Which biaxial strain in its plane brings the effective hole mass of PbSnS2 (single layer) to a set value?

We look for the biaxial strain in its plane that brings the effective hole mass of PbSnS2 (single layer) to 0.59 mₑ, with a tolerance of 0.01 mₑ. Each run uses GLLB-SC in GPAW. Before these calculations, another method, PBE, relaxed the structures. Only the settings -0.75, 0, +0.75 and +1.5 % are available for runs.

A first calculation at +0.75 % gives 0.50 mₑ.

This lies too low. To learn which way the value moves, a second run at 0 % follows, giving 0.44 mₑ.

A straight line through the last two runs reaches the target at about +1.87 %. The nearest available setting is +1.5 %, which gives 0.59 mₑ.

With this result the search is complete.

Here are all the runs so far, listed in the order in which they were done.

```
strain (%)	hole mass (mₑ)
0.75	0.50
0	0.44
1.5	0.59
```